The thickness of a film with (11-20) faces required for a given density of states near the Fermi level of NbWCN (P3m1)

This entry determines the thickness of a film with (11-20) faces at which NbWCN (P3m1) attains a density of states near the Fermi level of 0.60 states/eV per atom, within a tolerance of 0.01 states/eV per atom. The calculations use r2SCAN and were run in the unnamed plane-wave code. Only the settings 4.4, 5.8, 7.3 and 8.7 Å are accessible to calculation.

At 4.4 Å, the starting point, the result is 0.74 states/eV per atom. The first run used a setting at one end of the available range, and its result was too high. Only settings on one side therefore remain, and the next run uses 7.3 Å, which gives 0.52 states/eV per atom. Since the results at 4.4 Å and 7.3 Å lie on either side of the target, a setting between them, 5.8 Å, is chosen next. The value obtained is 0.59 states/eV per atom. The result is thus close enough to the target, and the search is complete after three runs.